One candidate at a time, PBE calculations in GPAW 26.7.0 are used to find which of 12 crystals that contain sodium reaches a band gap of 1.97 eV, to within 0.20 eV. Candidates and their mean atomic masses, known in advance:

\begin{tabular}{lr}
\hline
candidate & mean atomic mass (u) \\
\hline
K2NaCl3 (P-3m1) & 34.59 \\
Na3AuCl4 (I4/mmm) & 50.97 \\
NaY2Zn8In (Pmm2) & 69.89 \\
K3NaAu8 (P3m1) & 143.00 \\
Na3LiBrCl3 (Imm2) & 32.77 \\
Rb2Na2PBr (P4mm) & 54.63 \\
Na2LiGaAs2 (Cmce) & 45.41 \\
Na2NiAs2 (Cmcm) & 50.90 \\
Na6TeSCl2 (C2) & 36.85 \\
NaPdPtSb (P3m1) & 111.56 \\
NaZnP2HO7 (P-1) & 21.94 \\
Na3SI (Pm-3m) & 45.59 \\
\hline
\end{tabular}

Earlier results for crystals that contain sodium show that those with a higher mean atomic mass mostly have a smaller band gap. This trend, which holds for crystals that contain sodium, was used to guide the choice.

1. First run, NaPdPtSb: band gap 0.00 eV.
2. The value falls short of the target. A lower mean atomic mass is chosen, that of Rb2Na2PBr (54.63 u), giving 0.23 eV.
3. This is too low, so a crystal with a lower mean atomic mass is taken next: NaZnP2HO7, with 21.94 u. It gives 4.47 eV.
4. By the linear estimate, the mean atomic mass should be about 41.21 u. Nearest among the remaining crystals: Na2LiGaAs2, 45.41 u, giving 0.67 eV.
5. A straight line through the last two results puts the target at a mean atomic mass of about 37.38 u. Of those left, Na6TeSCl2 comes nearest (36.85 u) and gives 2.10 eV.

The crystal sought is therefore this one. No further candidates were examined.